Picking out one of the crystals of space group Fmm2 with a given density

Here there are 9 crystals of space group Fmm2, and the goal is the one whose density comes to 10.131 g/cm³, within 0.300 g/cm³. Each candidate is calculated separately with PBEsol, using the unnamed code. Here is the mean atomic mass for each candidate, known before we start:

```
candidate       mean atomic mass (u)
Na4AgAu3Te2Se2                100.32
Co2Sn3Pb                      113.53
Ta3NbSi2                      115.32
LuVCd                         112.77
W2MoSi4Ge2                     80.14
CdCu2SiSe2S2                   61.21
Ta3MoSi2                      115.83
Al6Ag2As3PTe4                  71.49
Ru                            101.07
```

What guides the choice is a trend in earlier results for crystals of space group Fmm2: where the mean atomic mass is higher, the density is mostly higher too.

The first calculation is for Al6Ag2As3PTe4, and the result is 4.595 g/cm³. We're below the target, so we pick LuVCd, whose mean atomic mass of 112.77 u is higher. That gives 9.201 g/cm³. The value is too low. The next choice is therefore Ta3MoSi2, which has a higher mean atomic mass of 115.83 u, and its result is 12.464 g/cm³. The result is too high, so a crystal with a lower mean atomic mass comes next: Co2Sn3Pb, with a mean atomic mass of 113.53 u. It gives 10.277 g/cm³. This is the one we wanted, and the search ends after four runs.